**Search among crystals of space group P6_3/mmc for a given longitudinal speed of sound**

I am looking for a crystal among 11 crystals of space group P6_3/mmc whose longitudinal speed of sound is 7.19 km/s, give or take 0.10 km/s. Each candidate is calculated separately with MACE-MPA-0 in MACE.

Known values of the mean atomic mass for all candidates:

\begin{tabular}{lr}
\hline
candidate & mean atomic mass (u) \\
\hline
CrMoN2 & 44 \\
NbNi3 & 67 \\
VCu3 & 60 \\
Zr2RuC & 74 \\
NbPt3 & 170 \\
Ti2RuC & 52 \\
Cs3CuO & 96 \\
Zn4AlInO7 & 40 \\
Ti2InB & 55 \\
Cu3Sn & 77 \\
Hf2RuC & 118 \\
\hline
\end{tabular}

Earlier results for crystals of space group P6_3/mmc show that those with a higher mean atomic mass mostly have a lower longitudinal speed of sound. This relation guides the choice among the candidates.

The first candidate is Hf2RuC, with a longitudinal speed of sound of 4.52 km/s. The value lies below the target, which points to a lower mean atomic mass. The next candidate is VCu3, with 60 u, and it yields 4.98 km/s. That is too low, so the next candidate should have a lower mean atomic mass. I chose CrMoN2, whose mean atomic mass is 44 u. It gives 9.11 km/s. From the last two runs, a straight line reaches the target at a mean atomic mass of about 51 u. I took Ti2RuC (52 u), the nearest one left, and got 6.01 km/s. After four runs, I have no candidate to propose. The results and the rule I followed point to a mean atomic mass between 44 u and 52 u for the wanted crystal, yet every untried candidate lies outside that range. Of the crystals computed, Ti2RuC came closest, with 6.01 km/s.